We want to find the biaxial strain in the (0001) plane at which the mean nearest-neighbour distance of CaAlSi (P-6m2) comes to 2.738 Å, to within 0.001 Å, and use PBE calculations in Quantum ESPRESSO for this purpose. We cannot choose the setting freely, because runs are possible only at 0, +0.5, +1 and +1.5 %.

Our first run is at 0 %. It gives 2.708 Å. Our current result is too low. We know from physics that stretching a crystal usually moves its atoms apart. This points to +1 % as the next setting, and the calculation gives 2.727 Å. A linear estimate based on the last two runs places the target at roughly +1.58 %. At +1.5 %, the closest setting we can use, the result is 2.738 Å. Since this lies within the tolerance, no further runs are needed. In total the search took three runs.